At which strain along [010] under uniaxial stress does the minimum direct gap of YTaPb2O6 (Amm2) reach 4.82 eV, within 0.01 eV? I answer this with PBE0 calculations in VASP. The geometries used here had been relaxed with PBE in advance. I could only run the calculations at 0, +1.5, +3 and +4.5 %.

My first run is at 0 % and yields 4.89 eV.

At the extreme setting used first, the computed value is too high. The remaining settings lie on a single side, and +1.5 % is taken next. It gives 4.82 eV.

This result is within the tolerance, which ends the search after two runs.